The mean nearest-neighbour distance of Al2GaInP4 (R3m) as a function of biaxial strain in the (10-10) plane, and where it meets the target

To see at which biaxial strain in the (10-10) plane Al2GaInP4 (R3m) attains a mean nearest-neighbour distance of 2.409 Å, within 0.001 Å, we run a sequence of calculations with MACE-MPA-0 in MACE. The calculations are limited to a fixed set of settings, namely -0.75, 0, +0.75 and +1.5 %, and no values in between are available.

Starting at 0 %, we find 2.400 Å.

The value so far is too low. Since stretching a crystal usually moves its atoms apart, the next setting should lie on the side this indicates, and so we take +0.75 %, which gives 2.409 Å.

That lies within the tolerance of the target, so the search ends here.